For HgSnCO (R3m), the task is to locate the thickness of a film with (11-20) faces that gives a band gap of 0.21 eV, with a tolerance of 0.03 eV. The runs are done with PBE in VASP. We cannot choose the setting freely, because runs are possible only at 3.6, 7.2, 10.9 and 14.5 Å.

At 7.2 Å, the starting point, the result is 0.66 eV. Too high, then. To learn which way to go, a second run is made at 10.9 Å, and it gives 0.39 eV. The direction is right, but the target has not been reached. The next run, at 14.5 Å, yields 0.23 eV. With this value inside the tolerance, the search is complete after three runs.